# Locating the target effective hole mass in a screen of crystals that contain indium

The task is to find, among 15 crystals that contain indium, one with an effective hole mass of 1.9 mₑ within 0.1 mₑ. The effective hole mass is calculated with PBE in Quantum ESPRESSO, candidate by candidate.

The minimum direct gap of each candidate is known from earlier calculations:

| candidate | minimum direct gap (eV) |
|---|---|
| YAl2InN4 (P3m1) | 1.4 |
| ScInO3 (R3c) | 2.7 |
| AlIn5P6 (P3m1) | 0.7 |
| AlInS3 (R32) | 1.5 |
| Sc4AlInN6 (C2) | 1.8 |
| Sc3InN4 (C2/m) | 1.4 |
| Ga3InP4 (Pm) | 0.9 |
| ScAl2InN4 (I-4) | 2.7 |
| InHgAsS3 (Cc) | 1.0 |
| Sc6InN7 (Immm) | 0.5 |
| Al5Ga2InN8 (P-42m) | 2.4 |
| ScInCu2O4 (P-31m) | 1.3 |
| InBN2 (Cm) | 0.8 |
| ScAl2InN4 (P3m1) | 1.6 |
| AlGa2In2N5 (C222_1) | 0.7 |

For crystals that contain indium, earlier results link a larger minimum direct gap mostly to a larger effective hole mass. The next candidate is chosen accordingly.

Run 1, InHgAsS3: 0.6 mₑ. The value falls short, so we choose a larger minimum direct gap. Al5Ga2InN8, with 2.4 eV, gives 0.6 mₑ. Below target. The next candidate, ScInO3, has a larger minimum direct gap of 2.7 eV and gives 1.9 mₑ. The target of 1.9 mₑ is met, and the search ends with this crystal.